Selecting a crystal with a set minimum direct gap from crystals of two elements

Goal: a minimum direct gap of 2.213 eV, within 0.100 eV, among 10 crystals of two elements. One candidate per run, calculated with vdW-DF-cx in VASP.

From earlier calculations, the candidates have the following values of volume per atom:

| candidate | structure | volume per atom (Å³) |
|---|---|---|
| AlAs | wurtzite | 23.098 |
| AlSb | wurtzite | 29.536 |
| TiO2 | I4_1/amd | 11.423 |
| ZnS | wurtzite | 19.493 |
| CdSe | zinc blende | 28.577 |
| SiO2 | CdI2 type | 9.672 |
| CdCl2 | R-3m | 25.079 |
| BN | P-6m2 | 8.721 |
| AlP | wurtzite | 20.592 |
| AlN | wurtzite | 10.528 |

In earlier results on crystals of two elements, volumes per atom and minimum direct gaps mostly move in opposite directions, a larger volume per atom going with a smaller minimum direct gap. The search relies on this. The first candidate is TiO2, with a minimum direct gap of 2.368 eV. This is too high, so the next candidate has a larger volume per atom: ZnS, with 19.493 Å³. It gives 2.154 eV. The search stops here, since this crystal matches 2.213 eV.